At which biaxial strain in the (0001) plane does the band gap of MgCN2 (R-3m) come to 4.476 eV, within 0.010 eV? I answered this with calculations using r2SCAN in GPAW. Only -1.2, 0, +1.2 and +2.4 % can be used as settings.

I started at 0 %, which gives 4.299 eV. The first result lies below the target. To find out which way to go, I made a second run at +2.4 % and obtained 4.477 eV.

This is within the tolerance of the target, so I stopped the search here. Interpolated between the calculated points, the setting for exactly 4.476 eV is roughly +2.39 %.